### Finding the right uniaxial strain along x for a chosen pressure in WC (P-6m2)

The question here is which uniaxial strain along x brings the pressure of WC (P-6m2) to 10.4 GPa, within 0.9 GPa. We answer it with LDA calculations in the unnamed plane-wave code. Runs are possible at -3, -2.5, -2, -1.5, -1, -0.5, +0.5, +1, +1.5, +2, +2.5 and +3 %, and at no other settings.

At +2.5 %, the first calculation comes out at −9.3 GPa.

Physics gives a clear hint here, since stretching a crystal lowers the pressure in it. As the value so far is too low, the next step is +1 %, which yields −3.9 GPa.

A linear estimate from the last two runs points to about −2.97 %. The nearest setting we can use is −3 %, and it gives 13.2 GPa.

The last two runs, joined by a straight line, reach the target at roughly −2.35 %. So the next run is at −2.5 %, the nearest setting available, giving 10.9 GPa.

That is within the tolerance, so the search ends here after four runs.